Here is a search problem. For Ni2AuSn (P4/mmm), at which biaxial strain in the (001) plane does the density of states near the Fermi level come to 0.53 states/eV per atom within 0.01 states/eV per atom? The runs use PBE in VASP 6.6.1. Only the settings 0, +1.2, +2.4 and +3.6 % are open to us, so we work with these.

As a starting point we take 0 %, which gives 0.62 states/eV per atom. We began at one end of the range and got a value above the target. The search can only continue in one direction now. Trying +2.4 % gives 0.55 states/eV per atom. A linear estimate from the last two runs puts the target at roughly +3.1 %. The nearest setting we can use is +3.6 %, which gives 0.53 states/eV per atom. This meets the target of 0.53 states/eV per atom within the tolerance, which took three runs in all.